Search over 11 films that contain scandium for an electron affinity of 2.29 eV, to within 0.07 eV. Calculations: PBE in CP2K, one crystal at a time. Mean nearest-neighbour distance for each candidate, from earlier calculations:

| candidate | crystal structure | film | mean nearest-neighbour distance (Å) |
|---|---|---|---|
| Sc2GaN3(010) | Immm | 6.7 Å | 2.19 |
| ScInN2(010) | – | 9 Å, Sc at the surface | 2.24 |
| ScAlN2(11-20) | R3m | 6.6 Å | 1.90 |
| ScGaO3(100) | C2/m | 12.7 Å | 1.91 |
| ScTaO4(001) | P2/c | 7.7 Å | 1.92 |
| Sc2AlN3(001) | Immm | 13.7 Å | 2.11 |
| ScN(001) | rock salt | 8.9 Å | 2.19 |
| ScGaIn2N4(010) | – | 9 Å, Ga at the surface | 2.23 |
| ScAl2GaO6(0001) | – | 9 Å, Sc at the surface | 1.89 |
| ScAlO3(001) | Pnma | 7.5 Å | 1.92 |
| Sc2Al5N7(110) | – | 11 Å, Sc at the surface | 1.91 |

Guide for the search: among films that contain scandium, the mean nearest-neighbour distance and the electron affinity have mostly risen together in earlier results, a larger mean nearest-neighbour distance going with a larger electron affinity. First candidate: ScGaIn2N4(010), electron affinity 4.40 eV. That is above the target. Moved to a smaller mean nearest-neighbour distance with ScAl2GaO6(0001), at 1.89 Å. Result: 1.08 eV. That is below the target. Moved to a larger mean nearest-neighbour distance with Sc2AlN3(001), at 2.11 Å. Result: 2.67 eV. The value is too high, so the next pick has a smaller mean nearest-neighbour distance. ScTaO4(001), with 1.92 Å, gives 3.46 eV. The result for ScTaO4(001) runs counter to the rule and away from the target, which shows the mean nearest-neighbour distance is not all that matters. The search goes on. Since the last result is too high, tried ScAlN2(11-20) (a smaller mean nearest-neighbour distance, 1.90 Å) and got 2.25 eV. Match found: this is the crystal that was looked for. Search closed.